The aim is to find the share of Sb replaced by Si at which the lattice parameter a of HgGeSb2 (R3m) reaches 4.4088 Å, within 0.0100 Å. Calculations with PBEsol in VASP are used to answer this. Runs can be performed at 0, 7.14, 12.5 and 25 %, and at no settings in between.

Starting from 0 %, the first result is 4.4901 Å. The opening run sat at one end of the available settings, and the value it produced was too high. The remaining candidates all lie on one side, so 7.14 % comes next. Its result is 4.4057 Å.

The result lies within the tolerance, and the search is complete after two runs. If one interpolates between the runs, 4.4088 Å is obtained exactly at approximately 6.88 %.